We look for the pressure that brings the lattice parameter c of Mg2PbSbBr3 (P4/mmm) to 5.85 Å, within 0.01 Å, using LDA calculations in VASP. Only the settings 0, 0.5, 1 and 2 GPa are available for calculation.

At 0 GPa, the calculation returns 5.97 Å. The value so far is too high. Since pressure usually shortens the lattice parameters, the next run moves to 1 GPa, which gives 5.90 Å.

A straight line through the last two runs reaches the target at about 1.71 GPa. The nearest available setting is 2 GPa, and it gives 5.84 Å. The value falls inside the tolerance around the target, which ends the search after three runs.